Using the unnamed code with r2SCAN, we search for the share of O replaced by S at which BaSnO3 (cubic perovskite) reaches a gap between filled and empty levels of 1.56 eV, within 0.04 eV. Calculations are available only at the following settings: 0, 4.17, 8.33 and 16.67 %.

A first run at 8.33 % yields 0.77 eV.

This lies below the target. To learn which way the value moves, we add a run at 4.17 %, and it gives 0.91 eV.

We are closer now, though not yet there, so we go on in the same direction to 0 %. This gives 1.56 eV.

This is within the tolerance of the target, so the search ends here.